This memo reports a search for the pressure at which YNbCoAu (Amm2) has a volume per atom of 16.9 Å³, to within 0.1 Å³. All runs use PBEsol in GPAW. Only the following settings can be checked: 0, 3, 6 and 12 GPa.

At 0 GPa, the starting point, the result is 18.2 Å³. Current result: too high. It is known that pressure lowers the volume per atom. That points to 3 GPa, which gives 17.8 Å³. A straight line through the last two runs reaches the target at about 9.8 GPa. The nearest available setting is 12 GPa, which gives 16.9 Å³. The result meets the target (16.9 Å³) within tolerance. Search complete.